Here's the question. At what biaxial strain in the (001) plane does the minimum direct gap of Na2TaNbO6 (P4/mmm) reach 2.10 eV, within 0.01 eV? We answer it with PBE calculations in GPAW. Runs are possible at -3, -2, -1 and 0 %. That's the full list.

The first run is at 0 %, and it gives 2.02 eV. The first run used the extreme setting. Its value came out too low. That leaves one direction. We try -1 % and get 2.06 eV. Put a straight line through those two points. The target sits at roughly -2.0 %. We run -2 %, the nearest setting, and get 2.10 eV. That is within the tolerance. We stop here.